Tuning the lattice parameter c of ZrTe (WC type) by varying the share of Te replaced by S

At which share of Te replaced by S does the lattice parameter c of ZrTe (WC type) come to 3.4779 Å, within 0.0200 Å? We answered this with PET-MAD-S 1.6 calculations in UPET. Only 0, 33.3, 66.7 and 100 % are available as settings for the runs.

The first run, at 0 %, gives 3.8694 Å. Since the first run used an extreme setting and came out too high, the search could only continue in one direction. 33.3 % was next and gave 3.7575 Å. The step was in the right direction but too short. A run at 66.7 % gives 3.6174 Å. The linear estimate is 100 %. The nearest setting we can use is 100 %. It gives 3.4691 Å. This is within the tolerance, and the search ends.

All runs described above are collected in the following table, in order.

\begin{tabular}{lr}
\hline
share replaced (\%) & c (Å) \\
\hline
0 & 3.8694 \\
33.3 & 3.7575 \\
66.7 & 3.6174 \\
100 & 3.4691 \\
\hline
\end{tabular}